At which share of Sb replaced by As does the lattice parameter c of GaAlSb2 (R3m) reach 21.0567 Å, within 0.0800 Å? We answer this with PBE calculations in VASP. Our setup supports runs at 0, 25, 50, 75 and 100 % only.

At 50 %, the first calculation yields 20.6156 Å. To find the direction after a result below the target, we run at 75 % and obtain 20.2142 Å. A straight line through the two latest results meets the target near 23 %, so the next run uses 25 % and returns 21.0068 Å. With the result inside the tolerance around the target of 21.0567 Å, the search finishes after three runs.